# Screening crystals that contain lanthanum for a target density

This search aimed to find, among 16 crystals that contain lanthanum, one whose density came within 0.20 g/cm³ of 7.23 g/cm³. Each candidate was calculated in turn with SevenNet-l3i5 using SevenNet.

Each candidate's mean atomic mass was available in advance and is shown in the table below.

```
candidate           mean atomic mass (u)
La3AlGa2O9 (P-3m1)                  48.5
LaHfNO2 (Imma)                      72.7
La2TiFeS6 (Fm-3m)                   57.4
LaScAu2O4 (C2/m)                    80.2
NaLaSi2O6 (P4/mmm)                  31.4
LaIn2 (Imma)                       122.8
LaYBe2O5 (Cc)                       36.2
La2SeO2 (P-3m1)                     77.8
LaTa2TlO7 (P4/mmm)                  74.3
La2ScInO6 (C2/m)                    53.4
LaAl3 (P6_3/mmc)                    55.0
KLaIrO4 (I4mm)                      62.0
La2MgTiO6 (P4/mmm)                  44.6
LaRh3B (Pm-3m)                      91.7
La9Pd5Pt (P1)                      131.8
LaSb3O9 (C222_1)                    49.9
```

For crystals that contain lanthanum, a higher mean atomic mass had mostly coincided with a higher density in earlier results, so candidates were selected with this in mind.

Starting with LaTa2TlO7, the density was found to be 7.84 g/cm³.

This was too high, so a crystal with a lower mean atomic mass was tried next: La2TiFeS6, with a mean atomic mass of 57.4 u. It gave 4.83 g/cm³.

A straight line through the last two results gave about 70.9 u for the mean atomic mass at the target. The candidate left closest to this was LaHfNO2, at 72.7 u, and it gave 8.61 g/cm³.

The last two results, joined by a straight line, pointed to a mean atomic mass of about 67.1 u. The nearest remaining candidate, KLaIrO4 with 62.0 u, gave 7.22 g/cm³.

This crystal therefore matched the target of 7.23 g/cm³, and the search was complete after four runs.